For 10 crystals that contain aluminium, the minimum direct gap is calculated successively with PBEsol in Quantum ESPRESSO until one is found with a value of 1.329 eV, within 0.060 eV. The calculations rest on crystal structures obtained beforehand by relaxation with r2SCAN. The candidates and their known values of the mean atomic mass are presented in the following table.

```
candidate	structure	mean atomic mass (u)
LaTa2AlSe8	C2	97
TaAlPb2O6	Pmm2	72
YScAl2N4	Cm	30
GaAlAs2	P3m1	62
AlGa2SbAs2	Pm	73
Al5Ga3As8	P3m1	59
Al2O3	C2/m	20
Al3InO6	Pm	29
AlInP2	R3m	51
LaTa2AlS8	C2	65
```

Earlier results for crystals that contain aluminium show that those with a higher mean atomic mass mostly have a smaller minimum direct gap, and this tendency guides the choice of candidates. Starting with LaTa2AlSe8, the calculated minimum direct gap amounts to 0.487 eV. The value lies below the target. The next candidate is therefore AlGa2SbAs2, with a lower mean atomic mass of 73 u, and its calculation yields 0.155 eV. The result for AlGa2SbAs2 moved away from the target, contrary to the rule of thumb, which shows that the mean atomic mass does not determine the outcome alone. The search continues nonetheless. As the result is too low, AlInP2 is chosen next, its mean atomic mass of 51 u being lower. It produces 1.314 eV. With this value the search is complete, as this crystal meets the requirement.